Runs in VASP 6.6.1 with PBE are used to find the shear strain between [010] and [001] at which the effective electron mass of ZrTiPb2O6 (Imm2) comes to 1.056 mₑ, to within 0.006 mₑ. Calculations are limited to 0, +1.5, +3 and +4.5 %.

The first run, at 0 %, gives 0.927 mₑ.

Since the first run sat at the edge of the available settings and its value was too low, the remaining settings all lie on one side. Of these, +1.5 % is tried next and gives 0.976 mₑ.

A straight line through the last two runs reaches the target at about +3.9 %. The nearest available setting, +4.5 %, gives 1.053 mₑ.

The result is within the tolerance. The search is complete after three runs.